Selecting one of the crystals that contain hafnium by its density

Calculations with PBE in VASP 6.6.1 are run on 10 crystals that contain hafnium, one after the other, until one has a density of 8.2 g/cm³ within 0.3 g/cm³. The mean atomic mass of each candidate is already known. It is listed below.

```
candidate    structure  mean atomic mass (u)
HfB        zinc blende                 94.65
HfAl2N3         P6_3mc                 45.75
Hf3H8           P6/mmm                 49.41
Hf4N            I4/mmm                145.59
HfPt         CsCl type                186.79
HfMoC2            R-3m                 74.62
Hf2As3          P4/mbm                116.35
Lu3Hf2F         P4/mmm                150.15
La3HfO          P6/mmm                122.24
HfC3            I4/mmm                 53.63
```

Earlier data on crystals that contain hafnium show a trend. A higher mean atomic mass mostly comes with a higher density. The first candidate is Hf4N. Its density comes out at 13.1 g/cm³. The value is above the target, so we pick a lower mean atomic mass. HfMoC2 has 74.62 u and gives 10.9 g/cm³. The result exceeds the target. We move to HfAl2N3, with a lower mean atomic mass of 45.75 u, and get 6.3 g/cm³. From a straight line through the last two points, the target lies near a mean atomic mass of 57.67 u. We take HfC3, at 53.63 u, and get 9.2 g/cm³. To bring the value down, a crystal with a lower mean atomic mass is chosen. This is Hf3H8 (49.41 u), which gives 8.3 g/cm³. This is the crystal sought. The search ends after five runs.